At which biaxial strain in the (0001) plane does the mean nearest-neighbour distance of LiCoO2 (R-3m) come to 1.9913 Å, within 0.0020 Å? We answered this with PBE calculations in the unnamed plane-wave code. Only 0, +1, +2 and +3 % are available as settings for the runs.

The run at +3 % gives 2.0047 Å.

The current result is too high. Because stretching a crystal usually moves its atoms apart, the search moved to +1 %, which gave 1.9860 Å.

A straight line through the last two runs reaches the target at about +1.6 %. The nearest available setting is +2 %, which gives 1.9952 Å.

No available setting reaches 1.9913 Å within the tolerance. The two neighbouring settings +1 % and +2 % give results on either side of it. Of these, +2 % is closer, with 1.9952 Å. Linear interpolation places the target at about +1.6 %.

We list the runs in the table below. They appear in the order in which they were made.

<table>
<tr><th>strain (%)</th><th>mean nearest-neighbour distance (Å)</th></tr>
<tr><td>3</td><td>2.0047</td></tr>
<tr><td>1</td><td>1.9860</td></tr>
<tr><td>2</td><td>1.9952</td></tr>
</table>